For Sn2SeS (Pmc2_1), the number of layers is sought that brings the minimum direct gap to 1.29 eV, within 0.02 eV, using rev-vdW-DF2 calculations in VASP 6.6.1. Calculations are available only at 1, 2, 3 and 4 layers.

The search starts at 3 layers, which gives 0.99 eV. Below the target, and with one run the way to go is unclear. The run at 1 layer gives 1.28 eV. With 1.28 eV at 1 layer, the target is met after two runs.